**Adjusting share of Hf replaced by Zr to reach a chosen mean nearest-neighbour distance in CaHfN2 (R-3m)**

The task was to determine at which share of Hf replaced by Zr CaHfN2 (R-3m) has a mean nearest-neighbour distance of 2.2996 Å to within 0.0008 Å. I answered it with PBEsol runs in the unnamed code. In this setup, runs are possible only at 0, 33.3, 66.7 and 100 %.

Starting point: 66.7 %, result 2.2890 Å.

The value is below the target. To find the direction, I tried 100 %, which gave 2.3000 Å.

The result lies within the tolerance of the target, so no further runs are needed.

Interpolating between the runs, exactly 2.2996 Å would be reached at about 98.8 %.